### Selecting from crystals that contain aluminium on the basis of band gap

Among 15 crystals that contain aluminium, we seek one with a band gap of 2.400 eV to within 0.100 eV, calculating the band gap with r2SCAN in VASP for one candidate at a time.

The candidates are listed below together with their mean nearest-neighbour distance, as obtained in earlier calculations.

```
candidate              mean nearest-neighbour distance (Å)
Al2NiAg (Heusler)                                     2.62
AlCuPt (half-Heusler)                                 2.47
Al4Ga2Sb5As (Cm)                                      2.60
Al5Ag3 (P4/mmm)                                       2.86
AlIn2SbP2 (P-3m1)                                     2.72
Al3Cu2Rh (Fmm2)                                       2.42
Al4P3N (R3m)                                          2.19
Al2Hg3S6 (R3)                                         2.34
Al4Ni2PtIr (Pmm2)                                     2.50
Mg3Zn3Al4N8 (C2)                                      1.94
Lu2ScAlO6 (I4/m)                                      1.97
Sr2AlBiO6 (Fm-3m)                                     2.10
YAlN2 (I4_1/amd)                                      2.04
Sc2AlIn3N6 (Pm)                                       2.22
Al5Ga3Sb3As5 (Cm)                                     2.50
```

The choice of candidates is guided by the observation, from earlier results for crystals that contain aluminium, that a larger mean nearest-neighbour distance tends to coincide with a smaller band gap.

Al3Cu2Rh is calculated first and gives 0.000 eV. The result is below the target, so Mg3Zn3Al4N8, with a smaller mean nearest-neighbour distance of 1.94 Å, is calculated next and gives 2.425 eV. The target is reproduced within the tolerance, and this crystal is accordingly selected.